Which of 9 crystals of space group Pm that contain bromine has a band gap of 0.544 eV, within 0.050 eV? To find out, I calculated the band gap of the candidates one at a time with LDA in GPAW 26.7.0. The calculations used crystal structures that had previously been relaxed with PBE+D3(BJ). Below is the mean atomic mass of every candidate, which did not need to be calculated:

```
candidate,mean atomic mass (u)
Zr2I3Br3,100.36
NaSbBr2Cl2,62.58
Sb4S4I3Br,89.66
ScNbP2Br2,59.94
NbInP2Br2,71.58
ScVAs2Br2,67.59
NbAlBr2N2,51.28
TaPtAs2Br2,114.28
Hf2I3Br3,122.17
```

In earlier results for crystals of space group Pm that contain bromine, the mean atomic masses and band gaps mostly move in opposite directions, a higher mean atomic mass going with a smaller band gap. I used this when choosing among the candidates.

Starting with NbAlBr2N2, I obtained a band gap of 0.908 eV.

As the value was too high, I moved to ScVAs2Br2, whose mean atomic mass of 67.59 u is higher. It gave 0.547 eV.

This is the crystal sought. The search took two runs in total.